Suppose we need ZrHf3O8 (P-42m) with a density of 8.985 g/cm³, within 0.020 g/cm³. Which biaxial strain in the (001) plane achieves this? Calculations with PBE in CP2K 2026.2 will tell. Calculations are available only at the following settings: -1, 0, +1 and +2 %.

To start, we try 0 %, which gives 9.273 g/cm³. The value so far is too high. Because stretching a crystal usually lowers its density, the next setting should lie on the side this indicates, so we try +2 %. It gives 8.976 g/cm³.

That value lies close enough to the target of 8.985 g/cm³, and the search stops after two runs. An interpolated estimate for exactly 8.985 g/cm³ is about +1.94 %.